Which of 13 crystals of space group Pm that contain antimony has a Debye temperature of 158 K, within 6 K? I calculate the Debye temperature with PET-OMat-S in UPET, one candidate at a time. Below, the candidates are listed with their known mean atomic mass.

```
candidate,mean atomic mass (u)
Al3In5Sb6AsP,93.2
Al4Ga2Sb3As3,69.8
TaSbO5,54.7
Al2GaInSb4,90.7
Al4SbAs2P,51.3
Al8SbAs7,53.9
AlIn7Sb2N6,72.4
Al6Sb4AsP,62.9
Al6Sb5P,66.8
Cd3Pt3SnSb,145.4
In4SbAs2P,95.2
Fe3NiSb3As5,80.5
Ga4SbAs2P,72.7
```

In earlier results for crystals of space group Pm that contain antimony, the Debye temperature mostly falls as the mean atomic mass rises, so a higher mean atomic mass points to a lower Debye temperature. I picked candidates on that basis. I start with Al6Sb4AsP, whose Debye temperature comes out at 313 K. That is too high, so I take a crystal with a higher mean atomic mass next: In4SbAs2P, with 95.2 u. It gives 226 K. Too high, so next comes Cd3Pt3SnSb with a higher mean atomic mass of 145.4 u, giving 156 K. This crystal meets the target of 158 K, which ends the search.